At which biaxial strain in the (10-10) plane does the volume per atom of ScRu2 (P6_3/mmc) reach 16.490 Å³, within 0.020 Å³? We answer this with r2SCAN calculations in VASP 6.6.1. Only the settings 0, +0.75, +1.5 and +2.25 % are admissible for the calculations.

We start at +1.5 % and obtain 16.396 Å³. The value obtained so far is too low. It is known that stretching a crystal usually gives it more volume, so the search moves to +2.25 % and obtains 16.502 Å³. This lies within the tolerance, and the search ends after two runs.